Finding the biaxial strain in the (11-20) plane at which ZrBr3 (P6_3/mcm) reaches a given volume per atom

The volume per atom of ZrBr3 (P6_3/mcm) should reach 31.6 Å³, within 0.1 Å³. The biaxial strain in the (11-20) plane needed for this is found from r2SCAN+D3(BJ) calculations in VASP 6.6.1. Calculations are available only at the following settings: 0, +0.8, +1.6 and +2.4 %.

Starting at 0 %, the value comes out as 30.8 Å³.
The value so far is too low. Since stretching a crystal usually gives it more volume, the next run uses +1.6 %, which gives 31.6 Å³.
The result meets the target of 31.6 Å³ within the tolerance, so no further run is needed. The search took two runs.